Here the search runs over 9 crystals that contain tantalum. The aim is a shear modulus of 50.6 GPa, within 4.0 GPa, and each candidate is calculated separately with PET-MAD-S 1.6 in UPET 0.3.1. For each candidate, the formation energy is already known from previous calculations, and the table below gathers them.

| candidate | structure | formation energy (eV/atom) |
|---|---|---|
| TaNb3Sb4 | Pmm2 | −0.141 |
| HfTaSiC | R3m | −0.680 |
| TaWSi3Ge | Cm | −0.242 |
| TiTaAl6 | C2/m | −0.413 |
| TaNbC2 | Imma | −0.719 |
| ZrTaW2Si8 | C222 | −0.303 |
| Ta2VCN2 | Amm2 | −0.980 |
| TaNbW2Si8 | P-1 | −0.362 |
| SrTaNb2C6 | Cm | −0.047 |

For crystals that contain tantalum, previous results indicate that the formation energy and the shear modulus tend to move in opposite directions, those with a higher formation energy mostly having a lower shear modulus. We use this to pick candidates.

1. For HfTaSiC, the first candidate, the calculation gives a shear modulus of 77.5 GPa.
2. To bring the value down, we move to a higher formation energy and take TaNbW2Si8, at −0.362 eV/atom. The calculation gives 155.6 GPa.
3. With TaNbW2Si8 the value moved the wrong way. The formation energy guides the search, but it does not decide everything, and we carry on. Since the value is too high, the next candidate is SrTaNb2C6, with a higher formation energy of −0.047 eV/atom. Its result is 42.0 GPa.
4. Joining the last two results by a straight line, we expect the target at a formation energy of about −0.071 eV/atom. Among those left, TaNb3Sb4 (−0.141 eV/atom) is nearest and gives 50.4 GPa.

The result meets the target of 50.6 GPa within the tolerance, and this crystal is the one sought.